# Which of the crystals of space group R3m has the minimum direct gap I was after

Which of 10 crystals of space group R3m has a minimum direct gap of 1.29 eV, within 0.07 eV? I worked through them one at a time with PBEsol calculations in SIESTA 5.4.2. The table below lists the formation energy of every candidate, as known from earlier calculations.

| candidate | formation energy (eV/atom) |
|---|---|
| MgZn4PbS6 | -0.7565 |
| Mg3Cd2Se2S3 | -1.0461 |
| ScSbSe3 | -0.5184 |
| Sr2ClF3 | -3.6985 |
| Mg4HgS5 | -1.1873 |
| ZnS | -0.9074 |
| ZnCdSeS | -0.6398 |
| Cd5Te4S | -0.3500 |
| AlInO3 | -2.3465 |
| MgGaInO4 | -2.1020 |

In earlier results for crystals of space group R3m, the ones with a higher formation energy mostly had a smaller minimum direct gap, which is what I used here.

The first candidate is AlInO3, and its minimum direct gap comes out as 2.27 eV.

Since the value is too high, the next choice is Mg4HgS5, whose formation energy is higher at -1.1873 eV/atom. The result is 1.45 eV.

A straight line through the last two results puts the target at a formation energy of about -0.9611 eV/atom. Of the candidates left, ZnS comes nearest with -0.9074 eV/atom, and it gives 2.42 eV.

That result for ZnS goes against the trend, so the formation energy alone doesn't decide it. I continued from this point. With the value too high, the next candidate is Cd5Te4S, with a higher formation energy (-0.3500 eV/atom). It yields 0.32 eV.

The straight line through the last two points hits the target around a formation energy of -0.6075 eV/atom. ZnCdSeS is closest among the rest, with -0.6398 eV/atom, and gives 1.29 eV.

That matches 1.29 eV, so this is the crystal I was after, found in five runs.